**A target elastic constant C11 among crystals of space group P3m1**

The question here is which of 9 crystals of space group P3m1 has an elastic constant C11 of 72.66 GPa, within 8.00 GPa. The elastic constant C11 is calculated for one candidate at a time with PBEsol in GPAW 26.7.0.

Earlier calculations already provide the mean nearest-neighbour distance for every candidate, and these values are collected in the following table.

| candidate | mean nearest-neighbour distance (Å) |
|---|---|
| Cd2Hg2Te3Se | 2.75 |
| ZnCd2Te2Se | 2.64 |
| CdSiCS | 2.08 |
| MgCd2Te2Se | 2.71 |
| Si3Sn | 2.42 |
| CuAgBr2 | 2.48 |
| LuYO3 | 2.23 |
| TaSi3C4 | 1.92 |
| MgHgS2 | 2.48 |

Among crystals of space group P3m1, earlier results show that those with a larger mean nearest-neighbour distance mostly have a lower elastic constant C11. This guides the choice of the next candidate.

1. The search starts with TaSi3C4, and the calculation gives 432.89 GPa.
2. Since the result lies above the target, a crystal with a larger mean nearest-neighbour distance is taken next: MgCd2Te2Se, at 2.71 Å, which gives 67.25 GPa.

This crystal is therefore the one the search was looking for, and the search ends after two runs.